# Finding the share of Si replaced by Ge that gives Si (diamond) the bulk modulus we want

We want to find the share of Si replaced by Ge at which Si (diamond) has a bulk modulus of 90.53 GPa, give or take 1.00 GPa. To get there, we run PBEsol in GPAW. The runs are limited to 0, 25, 50, 75 and 100 %, with nothing in between.

We start at 25 % and get 87.70 GPa. That's too low, and from one run we can't tell which way to go, so we try 50 %. It gives 81.56 GPa. We moved away from the target there, so next we go to 0 %, on the opposite side, which gives 93.62 GPa. Neither 0 % nor 25 % gets within the tolerance of the target, even though 90.53 GPa falls between their results and there is no setting in between. Of the two, 25 % comes closest, at 87.70 GPa. Drawing a line between them, we'd expect to reach the target near 13 %.